Worked exercise: using PBEsol in VASP, determine the share of Te replaced by Se for which the Young's modulus of MgTe (wurtzite) equals 30.0 GPa to within 0.5 GPa. Only the settings 0, 25, 50, 75 and 100 % can be computed. Intermediate values are not available.

A first calculation at 25 % yields 32.2 GPa. The value is above the target. One run alone does not show the direction to move in, so we try 75 % next and obtain 36.6 GPa. The last step went the wrong way, so the next run is on the other side, at 0 %. It gives 30.3 GPa. The value is now close enough to 30.0 GPa, and no further runs are needed.